Calculations with MACE-MPA-0, carried out in MACE 0.3.16, were used to determine the pressure at which the lattice parameter a of LuYN2 (P-3m1) equals 3.3280 Å within 0.0050 Å. Results exist for the settings 0, 4, 8, 12 and 16 GPa only. Intermediate settings were not computed.

The run at 0 GPa, the first of the series, gives 3.4197 Å.

As pressure usually shortens the lattice parameters, and the value obtained so far was too high, the search continued with 8 GPa. The result was 3.3666 Å.

A linear estimate from the last two results places the target near 13.8 GPa. The closest setting, 12 GPa, gives 3.3447 Å.

On a straight line through the last two results, the target lies at approximately 15.1 GPa. At 16 GPa, the closest available setting, the value is 3.3251 Å.

As the result falls within the tolerance, the search is complete.

A complete list of the runs described above follows, arranged in the order of execution.

| pressure (GPa) | a (Å) |
|---|---|
| 0 | 3.4197 |
| 8 | 3.3666 |
| 12 | 3.3447 |
| 16 | 3.3251 |